**Tuning the density of AuSbO2 (R-3m) by pressure**

We look for the pressure that brings the density of AuSbO2 (R-3m) to 8.6 g/cm³, to within 0.1 g/cm³, calculating with PBEsol in VASP. Only the settings 0, 2.5, 5 and 10 GPa were available for the calculations.

Our first run is at 5 GPa, and it comes out at 9.0 g/cm³. The value so far is too high. Since pressure raises the density, the next setting should lie on the side that corrects this, so we try 2.5 GPa, which gives 8.8 g/cm³. The straight line through the last two points meets the target at roughly 0.0 GPa. At 0 GPa, the closest available setting, the result is 8.6 g/cm³. The result is within the tolerance, so the search is complete after three runs in total.